# Finding the biaxial strain in the (11-20) plane for a target minimum direct gap in GaAlN2 (P3m1)

The workflow varies the biaxial strain in the (11-20) plane for GaAlN2 (P3m1). It stops when the calculated minimum direct gap is within 0.020 eV of 2.672 eV. All runs use PBE in GPAW. Calculations are restricted to the settings -1, 0, +1 and +2 %.

Run one uses 0 %. It yields 2.604 eV. This value is too low. A single run does not show which direction raises it. A second run is therefore made at +2 %. It gives 2.226 eV. The last step increased the distance to the target. The next setting, −1 %, lies on the other side. The calculation gives 2.674 eV. This value lies within the tolerance. The search is complete after three runs. From the runs, the setting for exactly 2.672 eV is estimated at about −0.97 % by interpolation.